Calculations with r2SCAN+D3(BJ) in the unnamed plane-wave code were made one candidate at a time to find which of 9 sheets that contain titanium had an ionisation energy of 5.48 eV, with a tolerance of 0.05 eV. Previous calculations supplied the mean nearest-neighbour distance of all candidates, which are set out in the following table.

| candidate | form | mean nearest-neighbour distance (Å) |
|---|---|---|
| HfTi2Se6 | 2 layers | 2.572 |
| HfTiSe2S2 | 2 layers | 2.504 |
| TiS3 | single layer | 2.242 |
| Hf2TiSe4S2 | single layer | 2.556 |
| TiSn3SeS7 | single layer | 2.499 |
| HfTiSe4 | 3 layers | 2.583 |
| Zr2TiSnN4Cl4 | single layer | 2.199 |
| ZrHf2TiS8 | single layer | 2.498 |
| TiGeTe6 | 2 layers | 2.782 |

For sheets that contain titanium, earlier work had found that the ionisation energy tended to be lower when the mean nearest-neighbour distance was larger. This served as a guide in choosing candidates.

Starting with TiS3, the calculation gave 5.57 eV. The result exceeded the target, and a candidate with a larger mean nearest-neighbour distance was chosen, TiSn3SeS7 at 2.499 Å. This gave 6.77 eV. The calculation for TiSn3SeS7 went against the rule of thumb and led away from the target. Evidently more than the mean nearest-neighbour distance mattered. The search went on. Since the result was too high, the search moved to TiGeTe6, a crystal with a larger mean nearest-neighbour distance of 2.782 Å. Its value was 4.89 eV. Too low a value led to HfTi2Se6, whose mean nearest-neighbour distance of 2.572 Å was smaller. The calculation gave 5.46 eV. This crystal matched the target, and the search was complete after four runs.